For CoSbS (P2_13), we look for the share of Sb replaced by As giving a mean nearest-neighbour distance of 2.3245 Å, accepting results within 0.0040 Å. The calculations use PBEsol in VASP. Runs are possible at 0, 25, 50, 75 and 100 % and at no other setting.

A first calculation at 75 % returns 2.2776 Å. Too low. A single run cannot indicate the direction of change, so we try 50 % next, which gives 2.2988 Å. Drawing a straight line through the two most recent points suggests about 20 %. The closest setting that can be used is 25 %, yielding 2.3254 Å. This lies within the tolerance, so the search ends.